Which of 12 crystals of space group R3m that contain selenium has an effective hole mass of 0.146 mₑ, to within 0.020 mₑ? To answer this, the effective hole mass is calculated with PBEsol in VASP 6.6.1 for one candidate at a time. The candidates, together with their minimum direct gaps from earlier calculations, are listed below.

| candidate | minimum direct gap (eV) |
|---|---|
| Mg4Cd3Se3S4 | 1.2 |
| MgCd3SeS3 | 1.3 |
| Zn3Cd2Se4S | 0.7 |
| ZnCd3Te3Se | 0.4 |
| Zn3Cd5Se7S | 0.5 |
| Mg4TeSe3 | 1.5 |
| MgZn4Se2S3 | 1.6 |
| Mg2Cd2HgSe5 | 0.4 |
| Mg2SeS | 2.6 |
| Zn4TeSe3 | 0.5 |
| LiAlSe2 | 0.8 |
| Mg3CdSe3S | 2.0 |

Previous results for crystals of space group R3m that contain selenium indicate that the effective hole mass is mostly larger where the minimum direct gap is larger. This relation informs the selection.

1. The first candidate is Mg4Cd3Se3S4, for which the effective hole mass comes out as 0.436 mₑ.
2. This result is too high, so a crystal with a smaller minimum direct gap is taken next: ZnCd3Te3Se, with a minimum direct gap of 0.4 eV. It gives 0.140 mₑ.

This identifies the crystal sought, and the search concludes after two runs.